Among 10 crystals that contain strontium, I am looking for one with a density of states near the Fermi level of 0.14 states/eV per atom, within 0.03 states/eV per atom. I calculate the density of states near the Fermi level one candidate at a time with revPBE in GPAW 26.7.0. For the structures I used geometries previously relaxed with PBEsol.

For every candidate I already have the mean atomic mass, given in this table.

| candidate | structure | mean atomic mass (u) |
|---|---|---|
| Sr2TiRuO6 | P4/mmm | 42 |
| BaSrIr2O6 | P4/mmm | 71 |
| BaSrMn2O5 | Pmmm | 46 |
| SrBi | Cmcm | 148 |
| Sr2VSbO6 | P4/mmm | 44 |
| Sr2FeCuO6 | Fm-3m | 39 |
| BaSrZr2Te6 | P-6m2 | 117 |
| SrAl4 | I4/mmm | 39 |
| BaSrRh2O6 | P4/mmm | 53 |
| SrCaMn2O5 | Pmmm | 35 |

Earlier results for crystals that contain strontium indicate that the density of states near the Fermi level tends to be higher when the mean atomic mass is higher, so I chose candidates with this in mind. First I calculated Sr2VSbO6, and the density of states near the Fermi level is 0.24 states/eV per atom. Above target, so the next candidate is SrCaMn2O5, with a lower mean atomic mass of 35 u. It gives 0.12 states/eV per atom. With this result, I have found the crystal I was looking for, after two runs.